At which pressure does the volume per atom of Zr2HfSiO8 (I-4) come to 10.640 Å³, within 0.040 Å³? Runs with PBE in VASP were made to find out. The set of settings was fixed in advance at 0, 5, 10, 15 and 20 GPa, so runs could be made at these values only.

The first run, at 0 GPa, gave 10.882 Å³. Because pressure lowers the volume per atom and the value so far was too high, the setting 5 GPa was tried next. It gave 10.638 Å³. This was within the tolerance, and the search ended after two runs. The runs, interpolated, placed an exact 10.640 Å³ near 4.96 GPa.